Which of 11 crystals of space group Immm has an entropy at 298 K of 21 J/(K·mol of atoms), within 1 J/(K·mol of atoms)? We calculate the entropy at 298 K for one candidate at a time with PBEsol in VASP.

From earlier calculations, the volume per atom of every candidate is already known:

```
candidate,volume per atom (Å³)
Ca2AgPd2,21.2
Ca3Al2Si2,23.8
GeSn3O8,11.5
Cu2Pt,12.7
Sr2CuO3,14.3
Ca5Se4S,24.8
HfSn3O8,12.3
Ca2CdPd2,22.1
TiTa2C3,10.6
CoW2B2,10.1
Mg5Se4S,19.6
```

The search draws on earlier results for crystals of space group Immm, which show that a larger volume per atom mostly comes with a higher entropy at 298 K. The first candidate is Ca2AgPd2, with an entropy at 298 K of 40 J/(K·mol of atoms). This is too high, so the next candidate has a smaller volume per atom: CoW2B2, at 10.1 Å³. It gives 20 J/(K·mol of atoms). This crystal is the one the search looks for, so the search ends here.